So we have 14 crystals that contain iridium to pick from. Target volume per atom: 13.58 Å³, tolerance 0.20 Å³. Calculations are PBE in GPAW, one crystal at a time. Here's the mean atomic mass of each candidate. That part is known already.

```
candidate            mean atomic mass (u)
AlIrMo6 (Pm-3)                      99.36
NaLaIrO4 (I4mm)                     59.73
Al4CuIrRu2 (Pmmm)                   70.73
Ni2Ir2SiGe (P-6m2)                 100.42
Pd3IrSi4 (P4mm)                     77.98
CoIr2Si6 (Immm)                     67.99
Pt2IrTe6 (C2/m)                    149.78
CaIr2 (cubic Laves)                141.51
TiTaIr4 (F-43m)                    166.28
Ir3O8 (Cmmm)                        64.06
ZnIr (NiAs type)                   128.80
Co9Rh2Ir (P-62m)                    77.37
Ir2P (antifluorite)                138.47
Al3Cu3Ir2 (P-6m2)                   82.00
```

Earlier results for crystals that contain iridium show a pattern. Those with a higher mean atomic mass mostly have a larger volume per atom. We use that to pick the next candidate.

First candidate: Al3Cu3Ir2. Result: 14.86 Å³. The value is too high, so we move to a lower mean atomic mass. We take Al4CuIrRu2 (70.73 u) and get 13.53 Å³. This crystal fits. The search ends here.